Among 9 crystals of space group P3m1, the crystal with a minimum optical phonon frequency of 16.7 cm⁻¹, within 2.0 cm⁻¹, was searched for by calculating candidates individually with PET-OMat-S in UPET 0.3.1. Earlier calculations provide the bulk modulus of each candidate. These are collected in the following table.

| candidate | bulk modulus (GPa) |
|---|---|
| HfTaVC3 | 267 |
| AlCoCu2 | 135 |
| NiPt2Rh | 222 |
| Ni5Ru3Si2Ge2 | 204 |
| Zn5Hg3Se8 | 49 |
| Si3Ge | 77 |
| AlIn2P2N | 77 |
| Ta2Mo4CN5 | 331 |
| GaIn2P3 | 62 |

The selection relied on a trend seen in earlier results for crystals of space group P3m1, in which a higher bulk modulus usually accompanies a higher minimum optical phonon frequency.

1. We began with HfTaVC3, for which the minimum optical phonon frequency was calculated to be 108.4 cm⁻¹.
2. With the result above the target, the search moved to Zn5Hg3Se8, whose bulk modulus is lower at 49 GPa, and obtained 17.2 cm⁻¹.

As the value lies within the tolerance, this is the crystal sought, found after two runs.